The question is at which pressure the volume per atom of Sr2ZrHfO6 (P4/mmm) reaches 12.9 Å³, within 0.1 Å³. It is answered by calculations with PBEsol in VASP 6.6.1. At settings other than 0, 4, 8 and 16 GPa, no runs could be done.

The calculation at 0 GPa serves as a starting point and gives 13.9 Å³. The current result is too high, and pressure lowers the volume per atom. This fixes the side on which the next setting is chosen. At 8 GPa the calculation gives 13.3 Å³.

A linear estimate from the last two results places the target near 13.3 GPa. The run is made at 16 GPa, the closest available setting, and yields 12.9 Å³. This result is close enough to the target of 12.9 Å³, so the search stops here, after three runs in total.

Each of the runs discussed above appears in the table below, in order of execution.

```
pressure (GPa)  volume per atom (Å³)
0                               13.9
8                               13.3
16                              12.9
```